## Biaxial strain in the (0001) plane as a control parameter for the density of MoTeSe (P-6m2)

For MoTeSe (P-6m2), the biaxial strain in the (0001) plane is sought at which the density comes to 7.40 g/cm³, with a tolerance of 0.01 g/cm³. Each run is an LDA calculation in CP2K 2026.2. Calculations are available only at 0, +0.75, +1.5 and +2.25 %.

The search starts at 0 %, where the result is 7.56 g/cm³. So far the value is too high. It is known that stretching a crystal usually lowers its density. The next run accordingly used +0.75 % and obtained 7.47 g/cm³. A linear estimate from the last two runs places the target near +1.33 %. The closest setting that can be used is +1.5 %, and it yields 7.39 g/cm³. This satisfies the tolerance around the target 7.40 g/cm³, and the search concludes after three runs.